Calculations with r2SCAN in the unnamed plane-wave code, carried out for one candidate at a time, are used to find which of 11 point defects in crystals that contain bismuth has a gap between filled and empty levels of 0.94 eV within 0.10 eV. Values of distance to the site's neighbours for the candidates, obtained in earlier calculations, are collected in the table below.

```
candidate	crystal structure	defect	mean distance to neighbours (Å)
Ca2NbBiO6	Amm2	W-doped, cell of 40 atoms	1.8256
Ti4Bi2O11	C2/m	P-doped, cell of 34 atoms	2.2100
BiVO4	I4_1/a	Nb-doped, cell of 24 atoms	1.8659
Al4Bi2O9	Pbam	Se-doped, cell of 30 atoms	2.4621
Bi2SeO2	I4/mmm	25% Ga	1.9005
SrBi2O6	P-31m	P-doped, cell of 27 atoms	2.1507
Cu2BiSbS4	Pmn2_1	Mg-doped, cell of 32 atoms	2.5026
MgBi2O6	P4_2/mnm	25% As	1.8597
YScPt2Bi2	P-4m2	Sn-doped, cell of 24 atoms	2.7501
AlGaBi2O6	R3	Ti-doped, cell of 40 atoms	2.1628
La3Au3Bi4	I-43d	Cd-doped, cell of 40 atoms	3.1227
```

Earlier calculations on point defects in crystals that contain bismuth indicate that distance to the site's neighbours and gap between filled and empty levels mostly move in opposite directions: a larger distance to the site's neighbours usually accompanies a smaller gap between filled and empty levels. The candidates are chosen accordingly.

The first candidate is W-doped Ca2NbBiO6, with a gap between filled and empty levels of 1.12 eV. A result above the target calls for a crystal with a larger distance to the site's neighbours. The next candidate, Bi2SeO2 with 25% Ga (1.9005 Å), gives 0.92 eV. This crystal thus meets the target of 0.94 eV within the tolerance and ends the search after two runs.